This report tracks a search for the pressure that brings the lattice parameter a of InBSb2 (R3m) to 4.1523 Å within 0.0070 Å, using optB88-vdW in CP2K 2026.2. Only the settings 0, 1.5, 3 and 4.5 GPa are available for runs.

Starting at 0 GPa gives 4.2061 Å. It is known that pressure usually shortens the lattice parameters. With the value too high, the next setting is 3 GPa, and it gives 4.1043 Å.

A straight line through the last two runs reaches the target at about 1.6 GPa. The nearest available setting, 1.5 GPa, gives 4.1532 Å. The target, 4.1523 Å, is met within tolerance. Search complete.

The table lists every run above in the order it was made.

```
pressure (GPa)   a (Å)
0               4.2061
3               4.1043
1.5             4.1532
```